### On the share of Au replaced by Li required for a given lattice parameter c of MgAu (CsCl type)

At what share of Au replaced by Li does the lattice parameter c of MgAu (CsCl type) reach 5.925 Å, to within 0.010 Å? This question is addressed here by calculations with PBEsol in VASP 6.6.1. The set of settings at which calculations were possible is limited to 0, 33.3, 66.7 and 100 %.

Calculated at 33.3 %, the value is 5.667 Å. The value lies below the target. To establish the direction in which to proceed, a second run is made at 66.7 %, with the result 5.727 Å.

The direction was correct but the step too small. A further run at 100 % yields 5.918 Å. Since this agrees with the target of 5.925 Å to within the tolerance, the search concludes after three runs.

The complete sequence of runs is given in the table that follows, beginning with the earliest.

```
share replaced (%)  c (Å)
33.3                5.667
66.7                5.727
100                 5.918
```